We ask at which pressure the minimum direct gap of SrMgH4 (Cmc2_1) reaches 2.852 eV, within 0.020 eV. We answer this with LDA (VWN) calculations in FLEUR MaX-R8.1. Before computing these properties, we relaxed each structure with PBE. Calculations are available only at 0, 2, 4 and 6 GPa.

We begin with 0 GPa, which gives 2.966 eV. The first run used a setting at one end of the range and gave a value that is too high. Only settings on one side remain. The next run therefore uses 2 GPa, which gives 2.853 eV. The search is complete after two runs, as this result lies within the tolerance.